The question considered here is which pressure gives CoNiMo2Si8 (P2/m) a lattice parameter b of 3.5017 Å, to within 0.0040 Å. It is answered with MACE-MPA-0 calculations carried out in MACE 0.3.16. The set of settings at which calculations were possible is limited to 0, 4, 8 and 12 GPa.

At 0 GPa, the initial run yields 3.5654 Å.

The search has so far produced a value that is too high. As pressure usually shortens the lattice parameters, the next run is made at 8 GPa, which returns 3.5036 Å. Since this agrees with the target of 3.5017 Å to within the tolerance, the search concludes after two runs.